Finding the strain along [001] under uniaxial stress at which ScN (rock salt) reaches a target volume per atom

We sought the strain along [001] under uniaxial stress at which the volume per atom of ScN (rock salt) reaches 11.666 Å³, within 0.010 Å³, using PBE calculations in VASP 6.6.1. Within this study, runs can be made at 0, +1, +2 and +3 % and at no other setting.

We started at +1 %, which gives 11.594 Å³. At this stage the result was too low. It is known that stretching a crystal usually gives it more volume, so +2 % was chosen next, giving 11.662 Å³. The result agrees with the target of 11.666 Å³ within the tolerance, so the search stopped here.